The aim is to find, among 9 crystals of space group P-4m2, one with a band gap of 1.565 eV, within 0.060 eV. Candidates are calculated one after another with PBE+D4 in CP2K 2026.2.

The table below gives the mean nearest-neighbour distance of every candidate, taken from earlier calculations.

```
candidate	mean nearest-neighbour distance (Å)
Hg2SeS	2.61
Cd2SeS	2.59
HgCdTe2	2.84
GaInAs2	2.53
Zn2SeS	2.37
CdHgS2	2.55
Al2SbP	2.47
In4BiSb3	2.86
CdZnS2	2.40
```

In crystals of space group P-4m2, as earlier results show, the band gap mostly falls as the mean nearest-neighbour distance rises: a larger mean nearest-neighbour distance goes with a smaller band gap. This guides the search. For a start, CdHgS2 is taken. Its band gap is 0.266 eV. The result is below the target. A crystal with a smaller mean nearest-neighbour distance is next, Zn2SeS at 2.37 Å, and it gives 1.585 eV. That matches the target of 1.565 eV, so this is the crystal sought. The search stops here.